This search covers 10 films that contain aluminium. The target is an ionisation energy of 6.3 eV, with a tolerance of 0.1 eV, and I calculate the candidates singly with HSE06@PBE in GPAW. The starting point was a set of structures relaxed earlier with PBE.

Before choosing, I collected the band gap of each candidate from earlier calculations, as shown in the following table.

| candidate | crystal structure | film | band gap (eV) |
|---|---|---|---|
| Al5In2N7(0001) | – | 15 Å, In at the surface | 1.05 |
| NaLiAl2S4(11-20) | P3m1 | 9.6 Å | 3.40 |
| AlBN2(010) | Cm | 8.2 Å | 3.22 |
| AlGa2As2P(010) | Imm2 | 8.0 Å | 1.80 |
| Al3As2N(100) | I-4m2 | 9.4 Å | 1.18 |
| Al3GaO6(100) | – | 12 Å, Ga at the surface | 5.29 |
| Al2GaAs2P(100) | I-4m2 | 6.0 Å | 0.94 |
| AlGa2In3As3P3(10-10) | P31m | 12.3 Å | 1.60 |
| Al4GaAsP4(010) | Cm | 3.9 Å | 2.90 |
| Al2InAs2P(100) | Imm2 | 6.1 Å | 1.06 |

I used a trend from earlier results for films that contain aluminium. Those with a larger band gap mostly also have a higher ionisation energy.

I started with Al3As2N(100). Its ionisation energy comes out as 5.1 eV.

Since the result is too low, I moved to AlGa2As2P(010), whose band gap is larger at 1.80 eV. The result is 5.6 eV.

A straight line through the last two results puts the target at a band gap of about 2.67 eV. Of the remaining candidates, Al4GaAsP4(010) comes nearest (2.90 eV), and it gives 6.3 eV.

I therefore ended the search here, since this is the crystal I set out to find.